Si2GeSnO8 (P2/m): setting the strain normal to the plane by changing the biaxial strain in the (001) plane

This search looks for the biaxial strain in the (001) plane at which the strain normal to the plane of Si2GeSnO8 (P2/m) comes to 2.4 %, within 0.2 %. Each run uses PBE in GPAW 26.7.0. Only the values -2.4, -1.2, +1.2 and +2.4 % can be sampled in the calculations.

The first run, at +2.4 %, gives -2.4 %.

The value is too low at this point. We moved to +1.2 %, since a crystal that is stretched in a plane usually gets thinner across it. The new value is -1.2 %.

A straight line through the last two runs reaches the target at about -2.4 %. The nearest available setting is -2.4 %, which gives 2.5 %.

This result lies close enough to the target of 2.4 %. The search stops after three runs.